Calculations with r2SCAN+SOC in VASP are used to find out at which pressure the volume per atom of GaSb (zinc blende) equals 28.9 Å³, to within 0.1 Å³. Runs are available only at the following settings: 0, 0.5, 1 and 2 GPa.

At 1 GPa, the first calculation gives 28.3 Å³. The next setting follows from the fact that pressure lowers the volume per atom. Since the value so far is too low, the run is made at 0 GPa, and the result is 28.9 Å³. This result is within the tolerance, so the search ends here.